Finding a crystal with a given ionisation energy among films that contain tin

The target is an ionisation energy of 7.8 eV, within 0.1 eV. The candidates are 11 films that contain tin. Each is calculated in turn with SCAN in VASP. Before these calculations, the structures had been relaxed with PBE. From earlier calculations we have the following band gaps.

```
candidate         crystal structure             film  band gap (eV)
GeSnN2(010)                    Ima2           11.7 Å          0.787
TiSnO4(110)                  I4_1md            9.5 Å          2.751
Si2Sn(100)                     C2/m  6.2 Å, H-capped          1.338
SnSiO4(100)                 P-42_1m            9.1 Å          2.294
BeSnAs2(11-20)                  R3m            4.0 Å          0.915
SnO2(0001)                   P3_221           10.6 Å          2.077
SnPbSe2(100)                 P4/nmm            6.5 Å          0.611
GeSnO4(010)                    Cmmm           10.0 Å          1.119
Sn2SeS(100)                  Pmn2_1            8.2 Å          1.143
PbSnS2(11-20)                  R-3m            8.4 Å          1.313
Ge4SnTe4S(11-20)                R3m            8.4 Å          0.813
```

We limit the rule to films that contain tin. For these, earlier results show that a larger band gap mostly means a higher ionisation energy. The next candidate is chosen accordingly.

First candidate: BeSnAs2(11-20), with an ionisation energy of 5.4 eV.

The value falls short of the target. We pick a larger band gap. SnO2(0001) has 2.077 eV and yields 7.8 eV.

The result meets 7.8 eV. So this crystal is the answer.